The effective electron mass of 11 crystals that contain gallium is calculated one by one with SCAN in VASP until one comes to 0.47 mₑ within 0.02 mₑ.

Earlier calculations provide the band gap for all candidates, as shown here.

```
candidate  structure  band gap (eV)
KGaSiO4         P6_3            4.6
GaInHgTe4        I-4            0.7
KGaF4          I-4m2            6.1
AgGaS2         I-42d            1.4
Y2Sc5GaN8       C222            0.7
AlGaIn2N4        I-4            1.3
Ga2BP3          P3m1            1.1
YScGa2N4         I-4            2.9
Al2GaInO6      P-3m1            3.4
Al3GaInP5        R3m            1.4
AlGa2As2P       P3m1            1.3
```

The candidates are crystals that contain gallium. Earlier results for crystals that contain gallium indicate that a larger band gap mostly comes with a larger effective electron mass, and this guides which candidate is tried.

1. Starting with AlGaIn2N4, the calculated effective electron mass is 0.14 mₑ.
2. The result falls short of the target. Next is KGaSiO4, whose band gap is larger at 4.6 eV, and it gives 0.48 mₑ.

This crystal is the one sought, and the search ends after two runs.